# Searching among crystals of space group P4/mmm that contain silicon for a chosen shear modulus

We search 10 crystals of space group P4/mmm that contain silicon for one with a shear modulus of 108.3 GPa, give or take 2.0 GPa, running r2SCAN in VASP for one candidate at a time. For each candidate, the formation energy is already known from earlier calculations. The table collects these values.

| candidate | formation energy (eV/atom) |
|---|---|
| Ca6SiGeO2 | -1.6939 |
| ZrTaSi2 | -0.3766 |
| TaNbSi2 | -0.1375 |
| TiTaSi2 | -0.2761 |
| NiIrSi4 | -0.4685 |
| HfTaSi2 | -0.3066 |
| Ba6SiGeO2 | -1.4405 |
| MnSi2 | 0.0791 |
| CoSiGe | -0.2109 |
| NiSi | -0.2581 |

Among crystals of space group P4/mmm that contain silicon, a higher formation energy mostly goes with a higher shear modulus, according to earlier results. The search uses this to pick candidates.

The calculation for Ba6SiGeO2, our first pick, gives 28.0 GPa. That is too low, so we move to a crystal with a higher formation energy: MnSi2, at 0.0791 eV/atom. It gives 108.5 GPa. This crystal is the one the search looks for, so it stops here.